Problem: find the strain along [11-20] under uniaxial stress for which the band gap of Mo2SeS3 (P3m1) equals 0.666 eV within a tolerance of 0.005 eV. Calculations use PBE in GPAW 26.7.0. The crystal structures were relaxed beforehand with PBE+D3(BJ). Consider only 0, +1.2, +2.4 and +3.6 %, since runs at any other setting are not possible here.

A first calculation at 0 % gives 0.680 eV. At the outermost setting the value is too high. The remaining candidates all lie on one side, and the next is +1.2 %. This run gives 0.668 eV. This meets the target of 0.666 eV within the tolerance. The search ends after two runs.